For HfTiS4 (Cmmm), a density of 4.41 g/cm³ is wanted, with a tolerance of 0.01 g/cm³. The biaxial strain in the (001) plane is changed from run to run, and the density is calculated each time with PBE in GPAW. It should be kept in mind that runs are possible at 0, +1.5, +3 and +4.5 % and at no other settings.

At 0 %, the first run gives 4.59 g/cm³. The result obtained so far is too high. This can be corrected by using the fact that stretching a crystal usually lowers its density. On that basis +1.5 % is chosen, giving 4.50 g/cm³. From the last two runs, a straight line gives about +3.0 % for the target. The closest available setting, +3 %, is chosen, and 4.41 g/cm³ is found. The result is close enough to the target, 4.41 g/cm³, and no further runs are needed. In total, three runs were made.